## Searching crystals of space group P-43m for a target shear modulus

Goal: find which of 13 crystals of space group P-43m comes to a shear modulus of 57.2 GPa, within 4.0 GPa. I ran PET-OMat-S in UPET, one candidate after another. The volume per atom of each candidate is already known from earlier calculations, and I list it in the table below.

| candidate | volume per atom (Å³) |
|---|---|
| Ga4Sb3P | 27.57 |
| Sr4GeBr4 | 41.94 |
| Si4GeC3 | 12.86 |
| Zn3BeS4 | 18.64 |
| Ti4CoIr3Sb4 | 19.04 |
| GaAl3N4 | 10.92 |
| Rb4MoS4 | 34.43 |
| Mg4MnN4 | 12.52 |
| Na3CaYTe4 | 38.89 |
| Zr4Co4BiSb3 | 19.18 |
| Y3BePS4 | 22.72 |
| NaLi4Ag3Se4 | 21.00 |
| Ta3SiC4 | 13.31 |

Among crystals of space group P-43m, a larger volume per atom has mostly gone with a lower shear modulus in earlier results, so I let that guide which candidate to try.

The search starts at Sr4GeBr4, whose shear modulus is 4.0 GPa.

Below the target, so I went to a smaller volume per atom. Ga4Sb3P (27.57 Å³) gives 30.7 GPa.

The linear estimate from the last two points gives a volume per atom of about 13.31 Å³. Of the remaining crystals, Ta3SiC4 comes closest at 13.31 Å³, with 55.4 GPa.

Done: Ta3SiC4 gives 55.4 GPa, which is within tolerance, after three runs in total.